**Dependence of the mean nearest-neighbour distance of LaYAl2O6 (I-42m) on the biaxial strain in the (001) plane**

At what biaxial strain in the (001) plane does the mean nearest-neighbour distance of LaYAl2O6 (I-42m) come to 1.995 Å, within 0.001 Å? To find out, calculations were run with SevenNet-0 in SevenNet. Calculations are available only at the settings -3, -1.5, 0, +1.5 and +3 %.

The initial run is made at 0 % and gives 2.014 Å. At this stage the value was too high. It is known that stretching a crystal usually moves its atoms apart. The search therefore turned to −1.5 %, and the result was 2.005 Å. A straight line fitted to the previous two runs crosses the target at about −3.2 %. The next calculation uses the closest available setting, −3 %, and yields 1.995 Å. This is close enough to the target of 1.995 Å, and the search stops.